Which of the crystals that contain antimony comes closest to a target Grüneisen parameter?

Problem: among 10 crystals that contain antimony, find one with a Grüneisen parameter within 0.01 of 0.80. Method: r2SCAN, in VASP, calculating one candidate after another. Before the search, we gather the formation energy of each candidate from earlier calculations into a table.

| candidate | structure | formation energy (eV/atom) |
|---|---|---|
| AlIn4Sb5 | I-4m2 | -0.2349 |
| GaSb | zinc blende | -0.2325 |
| B3SbAsP | Cm | -0.0277 |
| In4SbAs2P | P-42m | -0.3190 |
| In2SbAs | R3m | -0.2907 |
| InNiSb | half-Heusler | -0.1913 |
| Ga3SbAsP | Cm | -0.3679 |
| Al3SbAsP | Cm | -0.4907 |
| Al4SbAs2P | P-42m | -0.5212 |
| Ga4SbAs2P | P-42m | -0.3734 |

Earlier calculations on crystals that contain antimony show that the Grüneisen parameter mostly increases with the formation energy. This rule, which we apply only to crystals that contain antimony, guides the choice. We start with AlIn4Sb5. The calculation gives 0.57. The result is below the target. The next candidate should have a higher formation energy, so we take GaSb (-0.2325 eV/atom) and obtain 0.80. Since this crystal meets the target, the search is finished after two runs.